This section determines, by PBE calculations in VASP, the biaxial strain in the (100) plane that brings the mean nearest-neighbour distance of ZrHfTi2Si2Ge2 (Pm) to 2.5591 Å within 0.0030 Å. The set of permitted settings is restricted to -3, -2, -1 and 0 %.

At 0 % the calculation yields 2.5913 Å. The setting −1 % is chosen next, since the value so far is too high and stretching a crystal usually moves its atoms apart. The calculation at −1 % gives 2.5739 Å. Assuming a straight line through the last two results, the target lies near −1.9 %. The run is made at the closest available setting, −2 %, and gives 2.5572 Å. With this result the target of 2.5591 Å is reached within the tolerance, and the search stops.